At which shear strain between [110] and [001] does the band gap of CdHgS2 (P-4m2) reach 0.27 eV, within 0.01 eV? We answer this with calculations using PBE+D3(BJ) in GPAW. The crystal structures themselves come from an earlier relaxation with PBEsol, a separate method. For this question, the runs are limited to 0, +2.25, +4.5 and +6.75 %. Other settings cannot be computed here.

At 0 %, the first calculation gives 0.35 eV.

Here is what we know so far: the first run used the end of the range, and its value is too high. The remaining settings all lie on one side of it. Trying +4.5 % next, we get 0.28 eV.

We have hit the target of 0.27 eV closely enough, so no more runs are needed. In total the search took two runs.